# Finding the biaxial strain in its plane that gives GeSb2Te4 (single layer) the wanted minimum direct gap

The goal is a minimum direct gap of 0.503 eV for GeSb2Te4 (single layer), within 0.006 eV. We change the biaxial strain in its plane and calculate the minimum direct gap with PBE, using GPAW 26.7.0. Only the settings -2, -1, 0 and +1 % can be used for the runs.

Run 1 is at 0 %. We get 0.545 eV.

Too high. With only one run, the direction is unknown. So we try +1 % next and get 0.500 eV. This lies within the tolerance. The search took two runs.